For ZrHfN2 (P-6m2), we vary the thickness of a film with (11-20) faces and calculate the mean nearest-neighbour distance with LDA in Quantum ESPRESSO until it meets 2.143 Å, within 0.003 Å. For this question, the workflow performs runs at 4.7, 6.2, 7.8 and 9.4 Å and at no intermediate setting.

The search begins at 9.4 Å, with a result of 2.159 Å.
The first run uses a setting at the end of the available range and gives a value that is too high. Only settings on one side remain, so the next run uses 7.8 Å, which gives 2.142 Å.
The result matches the target of 2.143 Å within the tolerance, and the search stops after two runs.